**Finding the share of Cl replaced by Br that gives KCl (CsCl type) a target density**

The goal is a density of 2.59 g/cm³, within 0.04 g/cm³, for KCl (CsCl type), and the setting we vary is the share of Cl replaced by Br. All runs use r2SCAN+D4 in VASP. The settings open to us are 0, 25, 50, 75 and 100 %, and no runs are possible in between.

The search begins at 100 %, where the value is 3.20 g/cm³. The first run used the setting at the very end of the range, and its result came out too high. That leaves only the settings on one side of it, so the next run used 75 %, which gave 3.00 g/cm³. From a straight line through the previous two points, the target should lie at roughly 24 %. Running at the nearest setting, 25 %, gives 2.57 g/cm³. That is close enough to the target of 2.59 g/cm³, and no further runs are needed.